Search for the strain along [0001] under uniaxial stress that gives GaInBi2S6 (P-6m2) a target mean nearest-neighbour distance

Target: a mean nearest-neighbour distance of 2.527 Å for GaInBi2S6 (P-6m2), within 0.002 Å, reached by adjusting the strain along [0001] under uniaxial stress. Each run is a PBEsol calculation in VASP. Runs are restricted to the settings -3, -1.5, 0, +1.5 and +3 %.

The first run is made at -3 %. Result: 2.522 Å.

So far the result is too low. It is known that stretching a crystal usually moves its atoms apart. The next setting was therefore -1.5 %, which gave 2.530 Å.

-3 % and -1.5 % are neighbouring settings. The target of 2.527 Å lies between their results, but neither is within the tolerance. The closest is -1.5 %, with 2.530 Å. Linear interpolation between the two results puts the target at about -2.1 %.